# Which of the crystals that contain ruthenium has the wanted formation energy

The task is to find which of 12 crystals that contain ruthenium has a formation energy of 0.2170 eV/atom, within 0.0500 eV/atom. We calculate the formation energy for one candidate at a time with PBE in the unnamed plane-wave code. The table below lists the mean nearest-neighbour distance of each candidate, taken from earlier calculations.

\begin{tabular}{lr}
\hline
candidate & mean nearest-neighbour distance (Å) \\
\hline
FeRuBi2O6 (R3) & 2.09 \\
MnRu3 (Cmmm) & 2.57 \\
NiPtRu2Si8 (R3m) & 2.41 \\
KGdRu2S6 (P4/mmm) & 2.49 \\
Zr3V2Ru3Si (P-6) & 2.60 \\
RuGe (CsCl type) & 2.63 \\
Co11Ru (Pmm2) & 2.48 \\
CoPtRuSi6 (P3m1) & 2.37 \\
Co3RuSiGe (Pm) & 2.36 \\
Co5Ru3Si2Ge2 (Pmm2) & 2.38 \\
NiCu2Ru (Cm) & 2.53 \\
BaSrHfRuO6 (F-43m) & 2.19 \\
\hline
\end{tabular}

Within crystals that contain ruthenium, earlier results link the two properties. Crystals with a larger mean nearest-neighbour distance mostly have a higher formation energy, and we pick the next candidate with this in mind.

First we calculate Co11Ru and get 0.0498 eV/atom.

The value is below the target, so we go to a larger mean nearest-neighbour distance. NiCu2Ru, with 2.53 Å, gives 0.1890 eV/atom.

That matches the target within the tolerance, and the search ends with this crystal.